## Tuning the mean nearest-neighbour distance of LiInO2 (I4_1/amd) through the biaxial strain in the (001) plane

The mean nearest-neighbour distance of LiInO2 (I4_1/amd) is to be brought to 2.1523 Å, within 0.0007 Å, by choosing the biaxial strain in the (001) plane. Calculations use LDA in SIESTA 5.4.2. Only the settings 0, +1.2, +2.4 and +3.6 % are available for calculation.

Run 1 is at 0 % and gives 2.1662 Å.

A value that is too high at the end of the range leaves only one direction open. This was the case for the first run. The next run used +1.2 %. The calculation gave 2.1614 Å.

From a straight line through the last two results, the target lies at about +3.5 %. The next run is at +3.6 % and gives 2.1526 Å.

This result matches the target of 2.1523 Å within the tolerance. The search ends here, after three runs.